This entry follows a search through 10 crystals with the rock-salt structure for an elastic constant C11 of 75.78 GPa, within 10.00 GPa. Each candidate is calculated in turn with PBEsol, using Quantum ESPRESSO 7.5.

Earlier calculations have already provided the mean nearest-neighbour distance for all candidates. They are:

```
candidate  mean nearest-neighbour distance (Å)
HfB                                      2.398
MnTe                                     2.809
AgI                                      2.992
SnO                                      2.517
VS                                       2.404
RbBr                                     3.421
MgSe                                     2.725
BeO                                      1.806
CdSe                                     2.817
BaTe                                     3.475
```

For crystals with the rock-salt structure, earlier results point to a rule: a larger mean nearest-neighbour distance usually means a lower elastic constant C11. That guides the choice of candidates. Starting with CdSe, we get 124.51 GPa. That is too high, so next comes a crystal with a larger mean nearest-neighbour distance: RbBr, at 3.421 Å. It gives 33.50 GPa. A straight line through the last two results puts the target at a mean nearest-neighbour distance of about 3.140 Å. Of the crystals left, AgI comes nearest (2.992 Å) and gives 74.60 GPa. This crystal is the one we were after, and the search ends.